We searched 11 films that contain indium for a band gap of 0.646 eV (within 0.070 eV). The band gap of each candidate was computed in turn with PBEsol in VASP. For reference, the table below lists the mean nearest-neighbour distance of each candidate, taken from earlier calculations.

```
candidate         crystal structure                   film  mean nearest-neighbour distance (Å)
InCuO2(11-20)                  R-3m                  9.9 Å                                 1.90
In2PN(100)                        –  8 Å, P at the surface                                 2.21
ScInN2(11-20)                  P3m1                  5.3 Å                                 2.05
AlGaInP3(010)                  Imm2                  4.0 Å                                 2.33
ZnIn2Se4(101)                 I-42m                  5.1 Å                                 2.52
Al4InSb5(11-20)                 R3m                  8.8 Å                                 2.68
ScGa2InO6(10-10)              P-3m1                 11.5 Å                                 1.96
MgZrInRu(110)                  P4mm                  6.9 Å                                 2.75
MgIn2Sb(010)                     Cm                  4.1 Å                                 2.90
InCuSe2(110)                  I-42d                  6.1 Å                                 2.40
ScZnInO4(11-20)                 R3m                  3.4 Å                                 1.96
```

Earlier results for films that contain indium show that those with a larger mean nearest-neighbour distance mostly have a smaller band gap, and we use this to guide the choice among them.

The first candidate is ScInN2(11-20), with a band gap of 0.926 eV.

Being above the target, this calls for a candidate with a larger mean nearest-neighbour distance. In2PN(100), at 2.21 Å, gives 0.853 eV.

The last two results, joined by a straight line, suggest a mean nearest-neighbour distance of about 2.66 Å. Among the remaining crystals, Al4InSb5(11-20) with 2.68 Å is closest. Its result is 0.671 eV.

That result lies within the tolerance, which makes this crystal the one sought. The search took three runs in total.